Which of 12 point defects in crystals that contain gallium has a substitution energy of 3.679 eV, within 0.200 eV? We calculate the substitution energy with r2SCAN in the unnamed code, one candidate at a time.

The distance to the site's neighbours of each candidate is known from earlier calculations and is listed below.

| candidate | crystal structure | defect | mean distance to neighbours (Å) |
|---|---|---|---|
| AlGaInAs3 | Cm | Mg-doped, cell of 36 atoms | 2.57 |
| Al4GaInN6 | Cm | C-doped, cell of 48 atoms | 2.00 |
| Al2Ga4PN5 | P3m1 | Zn-doped, cell of 48 atoms | 2.05 |
| Ga7Sb6As | R3m | Sn-doped, cell of 42 atoms | 2.61 |
| Ca2Ga2O5 | Ima2 | S-doped, cell of 36 atoms | 2.25 |
| Ga3In5Ir4 | P-43m | Sn-doped, cell of 24 atoms | 2.70 |
| Ga5As4P | Cm | In-doped, cell of 30 atoms | 2.59 |
| GaP | zinc blende | W-doped, cell of 32 atoms | 2.34 |
| GaN | zinc blende | C-doped, cell of 32 atoms | 1.95 |
| Ga3InSe4 | – | Hg-doped, sheet, cell of 32 atoms | 2.64 |
| Al4Ga4As5P3 | Pm | Cd-doped, cell of 32 atoms | 2.55 |
| GaAlP2 | R3m | As-doped, cell of 28 atoms | 2.42 |

Earlier results for point defects in crystals that contain gallium show that those with a larger distance to the site's neighbours mostly have a lower substitution energy. We use this to guide the choice of the next candidate.

We begin with In-doped Ga5As4P. Its substitution energy comes out as 0.331 eV. The value lies below the target. We therefore choose a crystal with a smaller distance to the site's neighbours, namely Zn-doped Al2Ga4PN5 (2.05 Å), which gives 2.064 eV. Too low. The next choice is C-doped GaN, with a smaller distance to the site's neighbours of 1.95 Å, and it yields 3.613 eV. This result meets the tolerance, so this crystal is the one we wanted.